Tuning the volume per atom of HfSnO4 (P-4m2) by pressure

To determine the pressure that gives HfSnO4 (P-4m2) a volume per atom of 10.540 Å³ (within 0.050 Å³), I performed calculations with PBEsol in SIESTA 5.4.2. The available data are limited to the settings 0, 5, 10, 15 and 20 GPa.

At 0 GPa, the starting point, the result is 11.312 Å³. The value so far is too high. Since pressure lowers the volume per atom, I move to 5 GPa, which gives 11.022 Å³.

A straight line through the last two runs reaches the target at about 13.3 GPa. The nearest available setting is 15 GPa, and there I obtain 10.546 Å³. The result falls within the tolerance, and three runs were enough to reach it.